Finding a target minimum direct gap among crystals of space group Cm

I look among 11 crystals of space group Cm for one with a minimum direct gap of 0.7 eV, within 0.1 eV. Each candidate is calculated separately with PBE in SIESTA. Here is the mean nearest-neighbour distance of each candidate, as known from previous calculations.

```
candidate    mean nearest-neighbour distance (Å)
ScB3N4                                     1.563
Rb2BrClO6                                  1.907
In8AsP7                                    2.595
ScGa2N3                                    1.998
Al3Ga3In2N8                                1.955
Al3SbAsP                                   2.465
LuAlGa2O6                                  1.884
K2BrClO6                                   1.870
Na2BrClO6                                  1.789
Al4Sb3As                                   2.605
Bi3SbTe5Se                                 3.048
```

I choose the candidates using a trend from earlier results: among crystals of space group Cm, the minimum direct gap is mostly smaller where the mean nearest-neighbour distance is larger.

I begin the search with Na2BrClO6 and obtain 3.4 eV. This is too high, so I take a crystal with a larger mean nearest-neighbour distance next: Al4Sb3As, whose mean nearest-neighbour distance is 2.605 Å. It gives 0.8 eV. It matches the target of 0.7 eV within the tolerance, so this is the crystal I was looking for.